Which of 15 sheets that contain indium has an electron affinity of 2.098 eV, within 0.100 eV? We calculate the electron affinity with HSE06 in VASP, one candidate at a time. Before these calculations, the structures had been relaxed with another method, PBE. We start from the band gap of each candidate, which earlier calculations have already provided:

```
candidate     band gap (eV)
In2S3                  1.89
In4Te2SeS              1.96
In2TlI3                2.90
In8TeSe4S3             2.30
LiInCl4                4.89
InI                    2.79
In2ICl                 2.64
InCl                   3.51
GaInS2                 2.78
InBr                   3.09
GaIn3Te2SeS            2.03
InGeBiSe4              1.18
Ga2In2TeS3             1.95
InSbSe3                0.62
Ga2In2Te2SeS           2.00
```

Among sheets that contain indium, earlier results suggest that the electron affinity is mostly smaller when the band gap is larger. The search makes use of this trend.

1. The search starts with InSbSe3, which gives 5.047 eV.
2. That is too high. Moving to a larger band gap, we take InCl, whose band gap is 3.51 eV. Its result is 2.165 eV.

This crystal is the one we were looking for, so the search ends after two runs.